Here 14 crystals of space group I4mm are screened for an elastic constant C44 of 59.89 GPa, within 5.00 GPa. The elastic constant C44 of each candidate is computed separately with PET-OMat-S in UPET.

For each candidate, the volume per atom is available from earlier calculations. The table that follows gives these values.

| candidate | volume per atom (Å³) |
|---|---|
| BaAl3Cu | 22.196 |
| AlCuPt | 13.822 |
| ZrTi2CN2 | 10.791 |
| Al3IrW | 14.725 |
| SrPtSi3 | 18.832 |
| HfTiSnN3 | 11.955 |
| ZrTi3NbN5 | 10.493 |
| NaLiGaH2 | 13.034 |
| ZrHfZn6 | 16.643 |
| ZrTiNbN3 | 11.059 |
| CaFe2AsP | 15.540 |
| MgRhGe3 | 18.729 |
| AlNiCu | 12.058 |
| TaNbWSi6 | 14.408 |

Among crystals of space group I4mm, a larger volume per atom mostly goes with a lower elastic constant C44, as earlier results show. The search uses this to choose the next candidate. Beginning with ZrTi3NbN5, the calculated elastic constant C44 is 109.79 GPa. Since the result is too high, Al3IrW is chosen next for its larger volume per atom of 14.725 Å³. It yields 109.85 GPa. With Al3IrW, the search moved away from the target despite the rule of thumb. The volume per atom is only part of the picture. Since the result lies above the target, a crystal with a larger volume per atom is taken next: SrPtSi3, at 18.832 Å³, which gives 57.60 GPa. The target was 59.89 GPa, and this result lies within the tolerance. This crystal is therefore the one that was sought.